For TiTa2Co9 (P4/mmm), the pressure giving a lattice parameter a of 3.597 Å within 0.003 Å is sought through PET-OMat-S calculations in UPET. The accessible settings are limited to 0, 2.5, 5, 7.5 and 10 GPa.

A first calculation at 0 GPa returns 3.620 Å. Because pressure usually shortens the lattice parameters, a result that is too high points to 2.5 GPa as the next setting. This run gives 3.607 Å.

The linear estimate from the last two runs is about 4.4 GPa. At 5 GPa, nearest to it, the result is 3.595 Å. This value is within the tolerance, and the search stops here after three runs.